### Worked solution: a target minimum direct gap among crystals that contain scandium

Problem: which of 9 crystals that contain scandium has a minimum direct gap of 0.77 eV, within 0.08 eV? I calculate the minimum direct gap with BEEF-vdW in VASP, one candidate at a time.

For each candidate I already know the formation energy from earlier calculations:

| candidate | formation energy (eV/atom) |
|---|---|
| ScAuTe2 (R-3m) | −0.72 |
| ScTaPb2O6 (Fm-3m) | −2.43 |
| Mg2Sc2Te2S3 (P-3m1) | −1.26 |
| Sc2TaN3O (Immm) | −1.47 |
| ScTaSn2O6 (Fm-3m) | −2.32 |
| ScCuS2 (I-42d) | −1.23 |
| Ca2ScTaO6 (Fm-3m) | −3.17 |
| ScAuSe2 (R-3m) | −1.04 |
| ScAuO2 (R-3m) | −2.28 |

Among crystals that contain scandium, a higher formation energy has mostly gone with a smaller minimum direct gap in earlier results, and this guides my choice.

The first candidate is ScTaPb2O6. Its minimum direct gap is 2.69 eV. The value is too high, so the next candidate is ScAuTe2, with a higher formation energy of −0.72 eV/atom. It yields 0.77 eV. Answer: ScAuTe2. Its value of 0.77 eV meets the target after two runs.